We now ask at which strain along [110] under uniaxial stress the mean nearest-neighbour distance of Ba2ZrTiO6 (P4/mmm) reaches 2.159 Å, to within 0.001 Å, and we answer this with calculations using rigid-ion Morse in LAMMPS. The calculations, however, can be carried out only at -3, -2, -1 and 0 %, so any answer has to come from among these settings.

Starting at 0 %, we obtain 2.178 Å.
To correct a value that is too high, we use the fact that stretching a crystal usually moves its atoms apart. It points to −1 % as the next setting, for which we find 2.173 Å.
By a linear estimate from the last two runs, the target should lie at about −3.8 %. The run at −3 %, the nearest setting available, gives 2.160 Å.
Since this is within the tolerance of the target, the search ends at this point.